## Search over strain along [100] under uniaxial stress for a given volume per atom of In2TeSe (Cm)

For In2TeSe (Cm), we look for the strain along [100] under uniaxial stress at which the volume per atom equals 32.22 Å³ within a tolerance of 0.02 Å³. The answer is found by running PBE+D4 calculations in CP2K at several settings. The settings available for runs are -2.4, -1.6, -0.8 and 0 %, and each run uses exactly one of them.

A first calculation at 0 % returns 32.56 Å³. The value so far was too high, and since stretching a crystal usually gives it more volume, the search moved to -0.8 %, which gave 32.45 Å³. According to a linear estimate based on the last two runs, the target is reached at about -2.47 %. The nearest available setting is -2.4 %, where the result is 32.22 Å³. That result lies close enough to the target of 32.22 Å³, and no further runs were needed.